Dependence of the band gap of Ti2MnNiO6 (R3) on the biaxial strain in the (10-10) plane

The aim is to find the biaxial strain in the (10-10) plane at which the band gap of Ti2MnNiO6 (R3) reaches 1.155 eV, within 0.009 eV. Calculations with r2SCAN+rVV10 in the unnamed code are used to answer this. The atomic positions and cell shapes were optimized in advance with another method, r2SCAN. Calculations are available only at the settings -3, -2, -1 and 0 %.

Starting at 0 %, the calculation produces 1.270 eV. First run: extreme setting, value too high. Only the settings on one side remain, so -1 % comes next. Result: 1.212 eV. A straight line fitted to the previous two runs crosses the target at about -2.0 %. The next calculation uses the closest available setting, -2 %, and yields 1.153 eV. This is close enough to the target of 1.155 eV, and the search stops.

The following table summarizes every run in the order in which it was performed.

<table>
<tr><th>strain (%)</th><th>band gap (eV)</th></tr>
<tr><td>0</td><td>1.270</td></tr>
<tr><td>-1</td><td>1.212</td></tr>
<tr><td>-2</td><td>1.153</td></tr>
</table>